A search among crystals of space group Fm-3m for a given formation energy

The search covers 13 crystals of space group Fm-3m. The goal is a formation energy of -1.05 eV/atom, within 0.10 eV/atom. Each candidate is calculated in turn with PBEsol in SIESTA. The mean atomic mass of each candidate is listed below. These values are already known.

```json
[
  {"candidate": "AuPt7", "mean atomic mass (u)": 195.3},
  {"candidate": "K2AgWBr6", "mean atomic mass (u)": 84.9},
  {"candidate": "CuAg7", "mean atomic mass (u)": 102.3},
  {"candidate": "Au3Pb", "mean atomic mass (u)": 199.5},
  {"candidate": "Na2PbClF6", "mean atomic mass (u)": 40.3},
  {"candidate": "Cs2MgZnF6", "mean atomic mass (u)": 46.9},
  {"candidate": "K2PdF6", "mean atomic mass (u)": 33.2},
  {"candidate": "CaLaNi2S6", "mean atomic mass (u)": 48.9},
  {"candidate": "La2ZrZnO6", "mean atomic mass (u)": 53.0},
  {"candidate": "AuW3", "mean atomic mass (u)": 187.1},
  {"candidate": "Sc6TiAlN8", "mean atomic mass (u)": 28.5},
  {"candidate": "SrCaSn2O6", "mean atomic mass (u)": 46.1},
  {"candidate": "Rb2TlSbCl6", "mean atomic mass (u)": 71.0}
]
```

For crystals of space group Fm-3m, earlier results link mean atomic mass and formation energy. A higher mean atomic mass usually comes with a higher formation energy. The next candidate is chosen on this basis.

The search starts with Cs2MgZnF6. The result is -3.00 eV/atom. The result is below the target, so a crystal with a higher mean atomic mass comes next. This is AuW3, with 187.1 u. Its result is 0.55 eV/atom. The value is too high. So the next pick is CuAg7, whose mean atomic mass is lower, at 102.3 u. It gives 0.05 eV/atom. The result lies above the target. Next is CaLaNi2S6, with a lower mean atomic mass of 48.9 u. It gives -1.01 eV/atom. This is the crystal sought. The search took four runs.